Question: which of 11 sheets that contain sulfur has an electron affinity of 4.680 eV, within 0.050 eV? The electron affinity is calculated with LDA in GPAW 26.7.0, one candidate at a time. Before these calculations, each structure was relaxed with rev-vdW-DF2.

From earlier calculations, the candidates have the following band gaps:

| candidate | form | band gap (eV) |
|---|---|---|
| PdS2 | 3 layers | 0.283 |
| Mo2SeS3 | 2 layers | 1.223 |
| GaSBr | 2 layers | 1.286 |
| PtSnSe2S2 | 2 layers | 0.613 |
| PtSeS | single layer | 1.401 |
| GeS | 5 layers | 1.168 |
| CrGaS2Br2 | 2 layers | 0.222 |
| PtSnS4 | 2 layers | 0.875 |
| MnPtS4 | single layer | 0.356 |
| PtS2 | single layer | 1.708 |
| WMoS4 | 2 layers | 1.209 |

The choice uses a trend from earlier results for sheets that contain sulfur: where the band gap is larger, the electron affinity is mostly smaller. For PtSnSe2S2, the first candidate, the electron affinity is 5.039 eV. Too high, so next a crystal with a larger band gap: PtSnS4, at 0.875 eV. It gives 5.316 eV. PtSnS4 does not follow the guide, as its result moved away from the target. So more than band gap matters, and the search continues. Since the value is too high, the next candidate has a larger band gap: PtSeS, with 1.401 eV. Result: 4.678 eV. This matches the target of 4.680 eV, so this crystal is the one sought. The search ends after three runs.